**Search over biaxial strain in the (0001) plane for a target minimum direct gap of AlGaF6 (R-3)**

The task was to determine at which biaxial strain in the (0001) plane AlGaF6 (R-3) has a minimum direct gap of 5.687 eV to within 0.008 eV. I answered it with PBE runs in FLEUR. Only the settings 0, +0.75, +1.5 and +2.25 % are open to me for calculations.

At 0 %, the first result was 5.799 eV. Because the first result was too high at the extreme setting, only one side of the range is left to search. I took +1.5 % next and obtained 5.692 eV. The result lies within the tolerance of the target, so no further runs are needed.